The task is to tune the pressure for NiPdPt2Ge4 (Pm) until its lattice parameter c is 6.150 Å, give or take 0.005 Å. Each run is a PET-OMat-S calculation in UPET. Runs are possible only at 0, 1.5, 3, 4.5 and 6 GPa.

First run: 0 GPa. Result: 6.180 Å. The value so far is too high. Since pressure usually shortens the lattice parameters, the next setting is 3 GPa. It gives 6.128 Å. A straight line through the last two runs reaches the target at about 1.7 GPa. The nearest available setting is 1.5 GPa. It gives 6.152 Å. The tolerance is met, and no further run is needed.